Search over share of S replaced by Te for a chosen lattice parameter b of Zn4SeS3 (Amm2)

The lattice parameter b of Zn4SeS3 (Amm2) depends on the share of S replaced by Te, and PET-OMAD-S runs in UPET are used to find where it reaches 7.700 Å, within 0.040 Å. Runs are available only at the following settings: 0, 33.3, 66.7 and 100 %.

The first run, at 66.7 %, gives 8.194 Å. Too high, but a single run cannot show which way to move. The second run, at 100 %, yields 8.445 Å. A straight line through the last two runs reaches the target at about 1 %. The nearest available setting is 0 %, which gives 7.677 Å. The target of 7.700 Å is met within the tolerance after three runs.